We set out to find which of 11 crystals that contain zinc has a formation energy of -0.382 eV/atom, within 0.080 eV/atom, calculating the formation energy with r2SCAN in the unnamed plane-wave code for one candidate at a time.

The table below lists the mean nearest-neighbour distance of the candidates, taken from calculations carried out earlier.

| candidate | structure | mean nearest-neighbour distance (Å) |
|---|---|---|
| MgZn2 | cubic Laves | 2.7204 |
| Zn2AlGaIn2O8 | R3m | 1.9610 |
| Zn2CuAu | Heusler | 2.6380 |
| ThLaZn4 | Pmmm | 2.8100 |
| Mg2ZnCd2HgTe6 | P1 | 2.7496 |
| ZnCdHg4Se6 | Cm | 2.5776 |
| ZrZnF6 | R-3 | 2.0157 |
| Zn2CdTe2S | Cm | 2.4870 |
| MgZn2Hg2Te5 | I-4m2 | 2.7317 |
| MgZn3Pb2Se6 | P31m | 2.5537 |
| ZnHgS2 | P3m1 | 2.3973 |

Within crystals that contain zinc, earlier results show the mean nearest-neighbour distance and the formation energy rising together for the most part, with a larger mean nearest-neighbour distance mostly meaning a higher formation energy, and this informed the order of the search.

We began with Zn2CdTe2S and obtained a formation energy of -0.644 eV/atom.

Since the value lay below the target, the next candidate was MgZn3Pb2Se6, which has a larger mean nearest-neighbour distance of 2.5537 Å, and its calculation returned -0.733 eV/atom.

With MgZn3Pb2Se6, the result moved away from the target instead of toward it, a reminder that the mean nearest-neighbour distance does not decide everything. The search continued. With the value below the target, we moved to MgZn2, whose mean nearest-neighbour distance of 2.7204 Å is larger, and found -0.148 eV/atom.

Drawing a straight line through the two most recent results points to a mean nearest-neighbour distance of roughly 2.6537 Å. Among the candidates left, Zn2CuAu lies closest, at 2.6380 Å, and its calculation returned -0.152 eV/atom.

Since the value lay above the target, the next candidate was ZnCdHg4Se6, which has a smaller mean nearest-neighbour distance of 2.5776 Å, and its calculation returned -0.429 eV/atom.

The search therefore stopped with this crystal as the one being looked for.